I searched for the biaxial strain in the (001) plane at which the calculated minimum direct gap of Al2Ga3InN6 (Cm) equals 1.677 eV within 0.006 eV. All runs used PBE in VASP. I could run the calculations only at the following settings: -2, -1, 0, +1 and +2 %.

I began at 0 %, which gave 1.659 eV.

As the result was below the target and its direction of change was not yet known, I tried +2 % next and obtained 1.578 eV.

That step took the value away from the target. The next run was at -1 %, on the opposite side, and gave 1.687 eV.

This search found no suitable setting. For the neighbouring settings -1 % and 0 %, the results lie on either side of 1.677 eV, each outside the tolerance. I take -1 %, at 1.687 eV, as the closest, and linear interpolation suggests about -0.6 %.